**Which value of the pressure brings Cu4AgAs3S4 (Pm) to the wanted density**

The question was what pressure brings the density of Cu4AgAs3S4 (Pm) to 5.66 g/cm³, give or take 0.04 g/cm³. I searched for the answer with PBE in GPAW. Runs are possible only at 0, 2, 4 and 8 GPa.

The first calculation was at 2 GPa. It came out at 5.06 g/cm³. The value so far was too low. Since pressure raises the density, I knew which side to go to, and the next run at 8 GPa gave 5.63 g/cm³. Close enough to the target, so I stopped here.